# Finding the biaxial strain in the (001) plane at which In5Sb2As3 (I-4m2) reaches a given mean nearest-neighbour distance

At what biaxial strain in the (001) plane does the mean nearest-neighbour distance of In5Sb2As3 (I-4m2) reach 2.688 Å, to within 0.001 Å? We answer this with calculations using PBEsol in VASP 6.6.1. The setting cannot be varied freely here, because results can be obtained at -2.4, -1.6, -0.8 and 0 % and at no other values.

Our first run is made at 0 %, and it gives 2.701 Å.
So far the value is too high. Since stretching a crystal usually moves its atoms apart, the next setting should lie on the side that corrects this, and we therefore try -0.8 %, which gives 2.694 Å.
A linear estimate from the last two points puts the target at roughly -1.49 %, so the next run is at -1.6 %, the nearest setting we can use. It yields 2.688 Å.
The run at -1.6 % gives 2.688 Å, which is close enough to 2.688 Å, so the search ends after three runs.